Goal for HgCdTe2 (P3m1): find the thickness of a film with (11-20) faces at which its electron affinity reaches 3.95 eV, within 0.04 eV. We calculate this with r2SCAN in GPAW 26.7.0. The available settings are limited to 4.6, 6.9, 9.2 and 11.5 Å, and the answer must be sought among these.

First run at 11.5 Å: 4.10 eV. Since the first run already used an extreme setting and its value was too high, the search can only move one way. 6.9 Å is next and gives 3.77 eV. 6.9 Å and 11.5 Å enclose the target. Trying 9.2 Å, which sits between them, gives 3.96 eV. Close enough to 3.95 eV, so we're done.